Which strain along [001] under uniaxial stress gives CdTe (zinc blende) a band gap of 0.648 eV? A deviation of up to 0.004 eV is accepted. The band gap is calculated with PBEsol in GPAW. Runs are possible only at 0, +1.2, +2.4 and +3.6 %.

The first setting tried is +2.4 %. It yields 0.618 eV. The result lies below the target. Which way to move is not yet clear, so a second run follows at +1.2 %. It gives 0.647 eV. The target is 0.648 eV, and this result lies within the tolerance. We stop here.